The question is which of the 15 crystals that contain tellurium reaches a maximum zone-centre phonon frequency without LO shift of 737.42 cm⁻¹ within 20.00 cm⁻¹. Each candidate gets its own calculation with SevenNet-l3i5 in SevenNet 0.13.0. The table below gives the mean nearest-neighbour distance of each candidate, taken from earlier calculations.

| candidate | mean nearest-neighbour distance (Å) |
|---|---|
| Cd4TeSeS2 (P3m1) | 2.6232 |
| Sc2Ge2Te4S (Cm) | 2.7016 |
| Mg5TeSe2S2 (Imm2) | 2.5378 |
| HgPbTe2 (P3m1) | 2.9641 |
| Zn5Te4S (R3m) | 2.5800 |
| Cd4Ni2Te3Se3 (Pm) | 2.5434 |
| Zn4Te3Se (P3m1) | 2.6059 |
| MnCoTe (half-Heusler) | 2.5395 |
| MgCdTe2 (P-4m2) | 2.8321 |
| Bi2TeC (Cm) | 2.6589 |
| SiTeO4 (Cmmm) | 1.8621 |
| Ge4TeSe3 (Cmmm) | 2.8496 |
| Mn2Zn2Te3Se (P3m1) | 2.7943 |
| Mg6TeSe2S3 (P4/mmm) | 2.6568 |
| LaTaTe2O2 (R-3m) | 2.6355 |

Among crystals that contain tellurium, those with a larger mean nearest-neighbour distance mostly have a lower maximum zone-centre phonon frequency without LO shift. Earlier results show this. The search uses it. The first calculation, for Mn2Zn2Te3Se, gives 153.98 cm⁻¹. The value is too low. So the next pick is SiTeO4, whose mean nearest-neighbour distance is smaller, at 1.8621 Å. It gives 746.46 cm⁻¹. This crystal matches the target. The search ends after two runs.